Searching among crystals of space group Pmm2 for a chosen maximum zone-centre phonon frequency without LO shift

The target is a maximum zone-centre phonon frequency without LO shift of 787 cm⁻¹, with a tolerance of 20 cm⁻¹, and the candidates are 9 crystals of space group Pmm2. Their maximum zone-centre phonon frequency without LO shift is calculated one by one with SevenNet-l3i5 in SevenNet. The table below lists the candidates together with their mean atomic mass, which is already known.

| candidate | mean atomic mass (u) |
|---|---|
| Hf3NbO8 | 63.0 |
| Ga2Sb2P3Cl3 | 58.2 |
| LiZr2AlO6 | 31.2 |
| Sn2TeN | 94.8 |
| TiPbSeO2 | 73.2 |
| HfTiPb2O6 | 73.7 |
| MnCoNiPt | 91.9 |
| Zr2TeN | 81.0 |
| NiAg2Sn | 98.3 |

Earlier results suggest a useful rule for crystals of space group Pmm2: where the mean atomic mass is higher, the maximum zone-centre phonon frequency without LO shift is mostly lower. The search followed this rule in choosing candidates.

The first candidate is HfTiPb2O6, and its maximum zone-centre phonon frequency without LO shift comes out as 688 cm⁻¹. Since the result lies below the target, the next candidate should have a lower mean atomic mass. This is Hf3NbO8, with 63.0 u, and its calculation gives 680 cm⁻¹. Against the rule of thumb, Hf3NbO8 lies further from the target than the previous candidate. Evidently the mean atomic mass is not all that counts, and further candidates are considered. With the result too low, Ga2Sb2P3Cl3 is chosen next for its lower mean atomic mass of 58.2 u. It gives 333 cm⁻¹. The calculation for Ga2Sb2P3Cl3 departs from the expected trend and moves away from the target. This indicates that other factors besides the mean atomic mass play a part. The search continues with the remaining candidates. Since the result lies below the target, the next candidate should have a lower mean atomic mass. This is LiZr2AlO6, with 31.2 u, and its calculation gives 784 cm⁻¹. This crystal is therefore the one that was sought, found after four runs.